**Looking through crystals that contain niobium for a given formation energy**

We have 10 crystals that contain niobium and want one whose formation energy is -0.48 eV/atom, give or take 0.09 eV/atom. We calculate the formation energy for one candidate after another with PBEsol in VASP 6.6.1. Here is the volume per atom for each candidate, taken from earlier calculations.

```
candidate	structure	volume per atom (Å³)
Li2Nb2PbO7	I4/mmm	11.7
Hf3Nb2O10	I4/mmm	10.4
Nb2CN	Pmmm	10.8
Nb6PtRh	P4/mmm	16.7
Ta3Nb3P2N4	P1	12.4
Nb2Mo2Si5Ge3	Amm2	14.4
TiNbAl2	Pmmm	16.0
Ti3Nb3SnSb	R3	17.6
Mg2ScNbO6	P4/mmm	12.4
ZrNb3N4	Pm-3m	10.8
```

We lean on a trend from earlier results. In crystals that contain niobium, the ones with a larger volume per atom mostly show a higher formation energy, and that tells us where to look. We begin with Ti3Nb3SnSb and get -0.34 eV/atom. That is too high, so we pick a crystal with a smaller volume per atom: Nb6PtRh, at 16.7 Å³, which gives -0.16 eV/atom. The result for Nb6PtRh moves away from the target, against the rule of thumb, so volume per atom is not all that matters. We keep searching. Since we're above the target, we try TiNbAl2, with its smaller volume per atom of 16.0 Å³. It gives -0.36 eV/atom. Since we're above the target, we try Ta3Nb3P2N4, with its smaller volume per atom of 12.4 Å³. It gives -0.94 eV/atom. That is too low, so we pick a crystal with a larger volume per atom: Nb2Mo2Si5Ge3, at 14.4 Å³, which gives -0.45 eV/atom. So this is the crystal we are looking for, and we stop after five runs.